Which of 12 crystals that contain indium has a formation energy within 0.070 eV/atom of -1.508 eV/atom? Candidates are calculated one by one with r2SCAN in VASP. Earlier calculations provide the mean nearest-neighbour distance of all candidates. They are collected in the table below.

| candidate | mean nearest-neighbour distance (Å) |
|---|---|
| Ga5In3As8 (Cm) | 2.486 |
| In5Ag2Au3 (Pm) | 2.818 |
| InAu2Bi3 (P4/mmm) | 3.175 |
| GaInSiO4 (C2/m) | 1.850 |
| In2AsP (Pmn2_1) | 2.578 |
| GaIn5As6 (Cm) | 2.580 |
| In5Sb2As2P (R3m) | 2.671 |
| Y2GaInS6 (P-6m2) | 2.531 |
| Al2In6Sb2As5P (Imm2) | 2.553 |
| Al2In (CdI2 type) | 2.883 |
| In2Pb2O5 (Ima2) | 2.169 |
| Ga3In2Sb3P2 (Imm2) | 2.498 |

For crystals that contain indium, earlier results link a larger mean nearest-neighbour distance with a higher formation energy in most cases. Candidates are picked on that basis.

The search starts with In5Ag2Au3, which gives -0.137 eV/atom.

Since the value is above the target, a crystal with a smaller mean nearest-neighbour distance is chosen next. This is GaInSiO4 (1.850 Å), which gives -1.892 eV/atom.

Joining the two most recent results by a straight line indicates a mean nearest-neighbour distance of about 2.062 Å. Among those left, In2Pb2O5 (2.169 Å) lies nearest and gives -1.458 eV/atom.

With this result the target of -1.508 eV/atom is met, and the search stops after three runs.